**Searching crystals that contain germanium for a given minimum direct gap**

Among 14 crystals that contain germanium, we are looking for one with a minimum direct gap of 1.6 eV, within 0.2 eV. We compute the minimum direct gap for one crystal after another, using HSE06 in VASP. The geometry of each crystal comes from an earlier relaxation with PBE. For every candidate we already know the mean atomic mass, listed below.

| candidate | structure | mean atomic mass (u) |
|---|---|---|
| MgHg3Ge2Se8 | C2 | 100.2 |
| Ge2PbSe3 | P-3m1 | 98.2 |
| La2SiGeO7 | Cm | 44.6 |
| Ge3Sn3N8 | R3 | 49.0 |
| Mg2Ge | antifluorite | 40.4 |
| ScNbGe2O6 | Amm2 | 37.9 |
| Si3Ge2Sn | Imm2 | 58.0 |
| HfPtGe | half-Heusler | 148.7 |
| SiGe3O8 | C2/m | 31.2 |
| GeC2O6 | C222 | 21.4 |
| Ge2N2O | C2/m | 37.9 |
| GeO2 | Pa-3 | 34.9 |
| Al2SiGeO7 | Cm | 24.2 |
| Zr2GeSnO8 | I-42m | 41.8 |

Among crystals that contain germanium, earlier results show that a higher mean atomic mass mostly comes with a smaller minimum direct gap. This guides which candidate we try next.

Starting with Ge2N2O, the minimum direct gap is 2.2 eV.

The result exceeds the target, so a higher mean atomic mass is needed. Ge3Sn3N8 has 49.0 u and gives 1.7 eV.

That matches the target of 1.6 eV, and we can stop after two runs.